# Search among sheets that contain oxygen for a crystal with the wanted energy above the bulk

Aim: find among 11 sheets that contain oxygen one whose energy above the bulk is 0.81 J/m², within 0.02 J/m². Candidates are run one by one with SevenNet-l3i5+D3(BJ) in SevenNet 0.13.0. The table below gives the mean nearest-neighbour distance of every candidate, taken from earlier calculations.

| candidate | form | mean nearest-neighbour distance (Å) |
|---|---|---|
| HfO2 | 3 layers | 2.10 |
| PtO2 | 2 layers | 2.05 |
| MgSn3O4 | single layer | 2.12 |
| V2WMoO10 | single layer | 1.75 |
| AsPO4 | single layer | 1.60 |
| SnO2 | 3 layers | 2.12 |
| SnPb3O4 | single layer | 2.22 |
| LuBiS2O | single layer | 2.44 |
| ZnI2O6 | 2 layers | 1.86 |
| YIO | 2 layers | 2.62 |
| CeZrS2O2 | single layer | 2.36 |

The choice is steered by earlier results for sheets that contain oxygen, in which mean nearest-neighbour distance and energy above the bulk mostly move in opposite directions, a larger mean nearest-neighbour distance going with a lower energy above the bulk. A first run on CeZrS2O2 returns an energy above the bulk of 0.31 J/m². As the result is below the target, the next candidate should have a smaller mean nearest-neighbour distance. V2WMoO10, at 1.75 Å, comes out at 0.73 J/m². Linear estimate from the last two results: a mean nearest-neighbour distance of about 1.63 Å. The closest remaining candidate is AsPO4, at 1.60 Å, which gives 0.81 J/m². That matches the target of 0.81 J/m². Search closed after three runs.